Locating the pressure at which InTe (rock salt) attains a prescribed density

For InTe (rock salt), the aim is to find the pressure at which the density comes to 6.523 g/cm³ within 0.020 g/cm³. Calculations with PET-OMat-S, carried out in UPET, settle the matter. The search is confined to the settings 0, 0.5, 1 and 2 GPa, since these are the only ones at which a run can be made.

At 0 GPa, the starting point, the result is 6.462 g/cm³. It is known that pressure raises the density. With the current value too low, this fixes the side on which the search must continue, and the run with 1 GPa returned 6.594 g/cm³. Taking the last two results as lying on a straight line gives an estimate of about 0.46 GPa for the target. The closest setting available is 0.5 GPa, where the calculation gives 6.527 g/cm³. The result falls within the tolerance of the target, and the search is complete after three runs.